On the biaxial strain in the (10-10) plane required for a given strain normal to the plane in Mg2TiSiO6 (R3)

At which biaxial strain in the (10-10) plane does the strain normal to the plane of Mg2TiSiO6 (R3) reach −1.007 %, within 0.100 %? This was determined by rigid-ion Morse calculations in LAMMPS 22 Jul 2025. Calculations are available only at -1.6, -0.8, +0.8 and +1.6 %.

The first run, at +0.8 %, gives −0.533 %. The result up to this point is too high. Given that a crystal that is stretched in a plane usually gets thinner across it, the setting +1.6 % is taken next, and it gives −1.027 %. As this lies within the tolerance around the target value, −1.007 %, the search stops here after two runs. Between the runs, interpolation gives about +1.568 % as the setting for precisely −1.007 %.